For Na (bcc), the Fermi velocity depends on the pressure. Runs with PBEsol in the unnamed plane-wave code find the pressure that gives 11.1 ×10⁵ m/s, within 0.1 ×10⁵ m/s. Runs are possible only at 0, 2, 4 and 8 GPa.

At 4 GPa, the first run gives 11.4 ×10⁵ m/s.
The value is too high. One run does not show the direction. A second run at 8 GPa gives 11.7 ×10⁵ m/s.
Drawing a straight line through the last two results points to about 0.0 GPa. The next run is at 0 GPa, the nearest possible. It gives 10.6 ×10⁵ m/s.
The target falls between the runs at 0 GPa and 4 GPa. The run at 2 GPa lies between them. It gives 11.1 ×10⁵ m/s.
This lies within the tolerance. The search is complete after four runs.